Calculations with r2SCAN in the unnamed plane-wave code were used to find the biaxial strain in the (001) plane at which the band gap of Al7GaAs8 (P-4m2) came to 1.65 eV, to within 0.02 eV. Runs were available for 0, +1, +2 and +3 %, and only for these.

At 0 %, the starting point, the result was 1.80 eV. The first run used a setting at one end of the range and gave a value that was too high. The search therefore moved to the only side left and tried +1 %, which gave 1.69 eV. Since the last step had not gone far enough, the search continued to +2 %. The result was 1.58 eV. No setting met the tolerance. The target of 1.65 eV lay between the results for the neighbouring settings +1 % and +2 %, but neither was close enough. The closest was +1 %, with 1.69 eV, and a straight line between the two results reached the target at about +1.4 %.